**Screening crystals of three elements by extinction coefficient at 589 nm**

Goal: an extinction coefficient at 589 nm of 2.851, within 0.200, among 12 crystals of three elements. The extinction coefficient at 589 nm comes from PBEsol calculations in VASP 6.6.1, one candidate at a time.

Below, the candidates are listed with their band gap, taken from earlier calculations.

\begin{tabular}{lrr}
\hline
candidate & structure & band gap (eV) \\
\hline
CdWSe4 & Pnc2 & 0.0 \\
PrGaO3 & cubic perovskite & 0.0 \\
CuAsN2 & C2 & 0.0 \\
Ta2Ni5Pd5 & Pmmm & 0.0 \\
AlInTe2 & Pnma & 0.0 \\
V2Ni5Pd5 & Pmmm & 0.0 \\
LaSeO & Cmce & 0.4 \\
Ca4H3F5 & P-43m & 4.7 \\
TiGeO3 & cubic perovskite & 2.0 \\
MgAs3P & Pc & 0.0 \\
CdSiP2 & P-4m2 & 0.4 \\
Zn2SiO4 & I-42d & 2.7 \\
\hline
\end{tabular}

For crystals of three elements, earlier results suggest that a larger band gap mostly goes with a lower extinction coefficient at 589 nm, and the choice of candidates follows this. The first candidate is LaSeO, and its extinction coefficient at 589 nm comes out as 0.752. The value falls short, so I move to CdWSe4, where the band gap is smaller (0.0 eV). It gives 2.718. That matches the target of 2.851, and the search stops after two runs.